For Sb2TeSe2 (R3m), I'm looking for the biaxial strain in the (0001) plane that gives a density of 6.39 g/cm³ ± 0.01 g/cm³, using PBE+D3(BJ) in VASP 6.6.1. The settings we could run are -2, -1, 0, +1 and +2 %. Nothing in between was computed.

The first calculation, at 0 %, gives 6.31 g/cm³. Stretching a crystal usually lowers its density. Given that the value is too low, −1 % is the sensible next setting, and it gives 6.37 g/cm³. The last step went the right way but not far enough, so next is −2 %, further on. It gives 6.43 g/cm³. This search ends without a match. The target, 6.39 g/cm³, falls between the results for the neighbouring settings −2 % and −1 %, and neither is close enough. −1 % comes nearest, with 6.37 g/cm³. A linear estimate puts the target at roughly −1.3 %.